# Searching crystals of space group Imm2 for a target minimum direct gap

The search covers 13 crystals of space group Imm2 and looks for a minimum direct gap of 0.9 eV ± 0.1 eV. Each candidate gets its own r2SCAN calculation in VASP 6.6.1. A prior relaxation with PBEsol supplies the structures used here. The mean atomic mass of every candidate is already known:

```
candidate    mean atomic mass (u)
Sc2Ga3Sb5                   90.79
AlGaInSb3                   96.13
Ga3SbP2                     65.48
AlGaIn3P5                   59.60
BaSc2TiO6                   37.11
ZnCd4Se2S3                  76.91
MgZn2Cd2Te5                101.79
Ga3SbAs2                    80.13
AlGaInAs3                   72.72
Mg2Sn3O5                    48.47
YScBN3                      31.12
AlGaInP3                    50.74
Al3AsP2                     36.30
```

The choice follows a trend seen in earlier results for crystals of space group Imm2. Those with a higher mean atomic mass mostly have a smaller minimum direct gap.

1. For Ga3SbP2, the first candidate, the calculation gives 1.1 eV.
2. Since the value is too high, we choose ZnCd4Se2S3, whose mean atomic mass is higher at 76.91 u. Its result is 1.3 eV.
3. The rule of thumb fails for ZnCd4Se2S3, whose result lies further from the target. Other factors than the mean atomic mass matter too. Since the value is too high, we choose Sc2Ga3Sb5, whose mean atomic mass is higher at 90.79 u. Its result is 1.0 eV.

That is within the tolerance, so this crystal is the one sought. The search stops here.